Strain along [001] under uniaxial stress and the density of In2Co (Fddd)

The strain along [001] under uniaxial stress required for In2Co (Fddd) to have a density of 9.01 g/cm³, within a tolerance of 0.01 g/cm³, is found through a series of PBEsol calculations in the unnamed code. Calculations are available only at the settings -1.5, -0.75, 0, +0.75 and +1.5 %.

A first calculation at 0 % yields 9.04 g/cm³.

Physical reasoning fixes the next step. The present value is too high, and stretching a crystal usually lowers its density, so the search continues with +0.75 %, giving 9.01 g/cm³. With the result inside the tolerance, the search is complete after two runs.